Looking through films with (10-10) faces for a set value of surface energy

Runs with PBEsol in SIESTA are made on 12 films with (10-10) faces, one candidate at a time, to find one with a surface energy of 0.46 J/m² to within 0.10 J/m².

For each candidate, the mean nearest-neighbour distance from previous calculations is listed below.

| candidate | crystal structure | film | mean nearest-neighbour distance (Å) |
|---|---|---|---|
| LaCl3(10-10) | P6_3/m | 13.2 Å | 2.9041 |
| GaInO3(10-10) | P6_3/mmc | 11.4 Å | 1.9835 |
| SiC(10-10) | NiAs type | 12.4 Å | 2.0076 |
| CoPdSn2(10-10) | P-3m1 | 13.6 Å | 2.5737 |
| Mg2ZnO3(10-10) | P-3m1 | 7.8 Å | 1.9738 |
| MgCd2O3(10-10) | P-3m1 | 5.6 Å | 2.0682 |
| Al2In(10-10) | CdI2 type | 15.9 Å | 2.8429 |
| CoCuSn2(10-10) | P-3m1 | 3.4 Å | 2.5198 |
| GeSn(10-10) | NiAs type | 10.0 Å | 2.8229 |
| SrLi4P2(10-10) | R-3m | 6.1 Å | 2.4873 |
| InAlN2(10-10) | R-3m | 5.4 Å | 1.9685 |
| CoNiAs2(10-10) | P-3m1 | 9.4 Å | 2.3338 |

The choice is steered by earlier results for films with (10-10) faces, in which mean nearest-neighbour distance and surface energy mostly move in opposite directions, a larger mean nearest-neighbour distance going with a lower surface energy. The first candidate is Mg2ZnO3(10-10), and its surface energy comes out as 2.99 J/m². Since that is too high, LaCl3(10-10) is run next for its larger mean nearest-neighbour distance (2.9041 Å). It gives 0.23 J/m². On a straight line through the last two results, the target would lie at a mean nearest-neighbour distance of roughly 2.8266 Å. Among the remaining candidates GeSn(10-10) comes closest, with 2.8229 Å. It gives 0.47 J/m². This crystal is the one sought, and the search ends.